For Ga4AsP3 (Amm2), we ask which strain along [100] under uniaxial stress gives a minimum direct gap of 1.065 eV, with a tolerance of 0.008 eV, and answer it with LDA runs in GPAW 26.7.0. All structures had been relaxed with PBEsol before these calculations. Runs can be performed at 0, +0.75, +1.5 and +2.25 %, but not at any intermediate setting.

A first run at 0 % gives 1.232 eV.

A value that is too high at an end setting leaves only one direction open. Moving that way, we try +1.5 % next and find 1.135 eV.

By a linear estimate the target lies near +2.58 %. The nearest setting we can use is +2.25 %, which gives 1.066 eV.

This is within the tolerance, so the search ends here after three runs.

The table below lists all runs described above, in the order in which they were made.

| strain (%) | minimum direct gap (eV) |
|---|---|
| 0 | 1.232 |
| 1.5 | 1.135 |
| 2.25 | 1.066 |